Finding the biaxial strain in the (100) plane that gives Co3NiSi8 (C2/m) a chosen volume per atom

At what biaxial strain in the (100) plane does the volume per atom of Co3NiSi8 (C2/m) come to 13.02 Å³, within 0.02 Å³? To answer this, we carried out PBE calculations with VASP 6.6.1. Runs could be performed only at 0, +0.8, +1.6 and +2.4 %.

A first run at +1.6 % gives 13.15 Å³. Our value is too high. We know that stretching a crystal usually gives it more volume, so the next setting to try is 0 %, and it yields 12.89 Å³. A straight line through the last two runs reaches the target at about +0.80 %. The nearest available setting is +0.8 %, which gives 13.02 Å³. That result lies within the tolerance, so the search stops after three runs.

For reference, every run discussed so far is collected in the following table in the order it was made.

```
strain (%),volume per atom (Å³)
1.6,13.15
0,12.89
0.8,13.02
```